# Locating the pressure that yields the required lattice parameter c in ZnTe (P6_3mc)

The aim is to find the pressure at which the lattice parameter c of ZnTe (P6_3mc) reaches 21.072 Å, to within 0.020 Å. This is determined from calculations with r2SCAN in the unnamed code. The settings open to calculation are limited to 0, 1, 2 and 4 GPa.

A first run at 0 GPa yields 21.216 Å. At this stage the result is too high. It is known that pressure usually shortens the lattice parameters, so the search moved to 1 GPa, which gave 21.083 Å. The result is within the tolerance, and no further runs are needed.